**A search among crystals of space group I-4 for a prescribed Young's modulus**

Calculations with PET-OMat-S in UPET 0.3.1 are used to identify which of 10 crystals of space group I-4 has a Young's modulus of 65 GPa, within 6 GPa. The candidates are treated one at a time. The mean nearest-neighbour distance of each candidate is known from earlier calculations and is listed below.

| candidate | mean nearest-neighbour distance (Å) |
|---|---|
| ZrSi5N8 | 1.7669 |
| LiMnAsO4 | 1.8220 |
| MnCuAgSiTe4 | 2.6271 |
| Ca2WMoO8 | 1.9185 |
| SiGeS4 | 2.1652 |
| ZnCuAgSiTe4 | 2.6235 |
| Zr5HfN8 | 2.0699 |
| Mg2SiSnN4 | 1.8982 |
| ZnAu2GeTe4 | 2.7032 |
| GaCuHg2Te4 | 2.6777 |

Earlier results for crystals of space group I-4 show that those with a larger mean nearest-neighbour distance mostly have a lower Young's modulus. This guides the choice of candidates.

For ZrSi5N8, the first candidate, the calculated Young's modulus is 210 GPa. As the value exceeds the target, the next candidate is chosen with a larger mean nearest-neighbour distance. This is MnCuAgSiTe4 (2.6271 Å), which yields 45 GPa. A straight line through the last two results puts the target at a mean nearest-neighbour distance of about 2.5228 Å. Of the remaining candidates, ZnCuAgSiTe4 comes nearest (2.6235 Å), and it gives 51 GPa. Since the value is too low, a candidate with a smaller mean nearest-neighbour distance follows, namely Zr5HfN8 with 2.0699 Å. The calculation gives 65 GPa. Having reached the target after four runs, the search ends with this crystal.